At what biaxial strain in the (001) plane does the band gap of GeSiC2 (P-4m2) reach 2.40 eV, to within 0.01 eV? In this example we answer that question with GLLB-SC calculations in GPAW 26.7.0. A separate method, PBE, was used to relax the crystal structures before these calculations were run. Runs are possible at -2.25, -1.5, -0.75 and 0 %, and at no other settings in between or beyond these.

We begin at 0 %, which gives 2.59 eV.

Our first run sat at one end of the range of settings, and the value it gave was too high. The only way forward is towards the other end, so we try -0.75 % next and obtain 2.50 eV.

A linear estimate from the last two runs points to about -1.58 %. The nearest setting we can use is -1.5 %, and it gives 2.40 eV.

This is near enough to 2.40 eV, so we stop after three runs.